Here's the question: at which biaxial strain in the (0001) plane does the mean nearest-neighbour distance of MgZn2In2O6 (R3m) reach 2.0090 Å, to within 0.0007 Å? We answer it with PBEsol calculations in VASP 6.6.1. Here the choice is fixed in advance: a run is possible at 0, +0.8, +1.6 and +2.4 % and at no other setting.

Our first run is at +0.8 %, and it returns 2.0040 Å. With the value too low, and given that stretching a crystal usually moves its atoms apart, the next setting to try is +2.4 %. It gives 2.0133 Å. Put a straight line through the last two results and it crosses the target around +1.66 %. The closest setting on offer is +1.6 %, which gives 2.0087 Å. Here the result is inside the tolerance, and the search is done after three runs.